Which of the crystals that contain indium reaches a wanted transverse speed of sound

The question is which of 12 crystals that contain indium reaches a transverse speed of sound of 2.094 km/s, within 0.100 km/s. I compute the candidates one by one with PET-MAD-S 1.6 in UPET. I list below the mean nearest-neighbour distance of each candidate, as known from earlier calculations.

\begin{tabular}{lrr}
\hline
candidate & structure & mean nearest-neighbour distance (Å) \\
\hline
Y2ScInN4 & Cm & 2.3177 \\
Al2GaIn2B3P8 & Pm & 2.1752 \\
TiInN2 & P4/mmm & 2.2201 \\
Al2InBSb4 & P3m1 & 2.5572 \\
AlIn2Sb2As & I-4m2 & 2.6707 \\
Al3GaInN5 & R3m & 1.9201 \\
Al2GaInSb4 & P3m1 & 2.6893 \\
AlGaIn4Sb6 & Cm & 2.7540 \\
YAl2InN4 & P2/m & 2.1423 \\
Al3InSb2P2 & Pmm2 & 2.4986 \\
In2SbAs & R3m & 2.6900 \\
AlGaIn2Bi2As2 & Pmm2 & 2.6156 \\
\hline
\end{tabular}

I chose candidates with this in mind: among crystals that contain indium, earlier results show that the transverse speed of sound is mostly lower where the mean nearest-neighbour distance is larger. Al2GaIn2B3P8 comes first, and its transverse speed of sound is 4.085 km/s. That is too high, so I take a crystal with a larger mean nearest-neighbour distance next: AlIn2Sb2As, with 2.6707 Å. It gives 2.108 km/s. It matches the target of 2.094 km/s, so the search ends with this crystal.